At which share of Si replaced by Sn does the volume per atom of SiGe (zinc blende) come to 22.833 Å³, within 0.400 Å³? Calculations with r2SCAN in VASP answer this. Runs can only be set up at the following settings: 0, 25, 50, 75 and 100 %.

At 50 %, the first run gives 24.828 Å³.

With the result above the target and only one run done, the direction is unclear. A run at 100 % gives 28.789 Å³.

A straight line through the last two runs reaches the target at about 25 %. The nearest available setting is 25 %, which gives 23.069 Å³.

At 25 %, with 23.069 Å³, the target of 22.833 Å³ is met. The search took three runs.